## Screening crystals that contain mercury by longitudinal speed of sound

The aim is to find, among 16 crystals that contain mercury, one with a longitudinal speed of sound of 3.15 km/s, within 0.07 km/s. Candidates are calculated one by one with PET-OMAD-S in UPET 0.3.1.

From earlier calculations, the volume per atom is known for every candidate:

| candidate | structure | volume per atom (Å³) |
|---|---|---|
| LaHg3 | Cu3Au type | 25.552 |
| Cd2HgSe3 | P3m1 | 28.359 |
| Cd3HgS4 | P-4m2 | 24.878 |
| ZnHgTeS | R3m | 26.514 |
| Mg4ZnHgSe2S4 | Cm | 23.480 |
| Ti3Hg | Cu3Au type | 16.920 |
| HgAl2Se4 | I-4 | 25.295 |
| Cd2HgS3 | P3m1 | 24.924 |
| ZnCdHgTe3 | Imm2 | 32.188 |
| Hg2Pd | P4/mmm | 21.568 |
| Cd5HgTe6 | P31m | 34.320 |
| AgHgPS3 | Cc | 20.986 |
| HgAl2Se4 | spinel | 22.739 |
| MgHgS2 | P4/mmm | 19.025 |
| CdHg5Te6 | P31m | 34.554 |
| Mg5HgSe2S4 | Cm | 24.085 |

For crystals that contain mercury, earlier results link a larger volume per atom to a lower longitudinal speed of sound in most cases, which helps pick the next candidate.

Cd2HgSe3 comes first. Its longitudinal speed of sound is 3.28 km/s. The result exceeds the target, so a crystal with a larger volume per atom follows. ZnCdHgTe3, with 32.188 Å³, gives 3.12 km/s. A match. Search finished after two runs.